Goal: a density of 5.01 g/cm³ (within 0.10 g/cm³) for Ca4Bi2O (I4/mmm), to be reached by adjusting the share of Bi replaced by As. All runs used SevenNet-l3i5+D3(BJ) in SevenNet. Only the settings 0, 25, 50, 75 and 100 % were available for runs.

Run 1 was made at 75 % and gave 4.01 g/cm³. Too low. With only one point the direction was not known, so a second run followed at 50 %, giving 4.49 g/cm³.

A straight line through the last two runs reached the target at about 23 %. The nearest available setting was 25 %, which gave 4.97 g/cm³. That met the target within the tolerance. The search was closed after three runs.